For Hg8Te7Se (Pmm2), the biaxial strain in the (001) plane giving a strain normal to the plane of 1.501 %, with a tolerance of 0.300 %, was searched for. The calculations were carried out at the Stillinger-Weber level using LAMMPS. For this search, computations are limited to the settings -2.4, -1.2, +1.2 and +2.4 %.

The search was started at +1.2 %. The result was -1.488 %.

So far the result is too low. It is known that a crystal that is stretched in a plane usually gets thinner across it. Accordingly, -2.4 % is chosen as the next setting, and 3.003 % is obtained.

Drawing a straight line through the last two points yields about -1.2 % for the target. The next run was therefore performed at -1.2 %, giving 1.494 %.

This lies within the tolerance, and the search is ended.

In the table below, each run described above is given in the order of execution.

| strain (%) | normal strain (%) |
|---|---|
| 1.2 | -1.488 |
| -2.4 | 3.003 |
| -1.2 | 1.494 |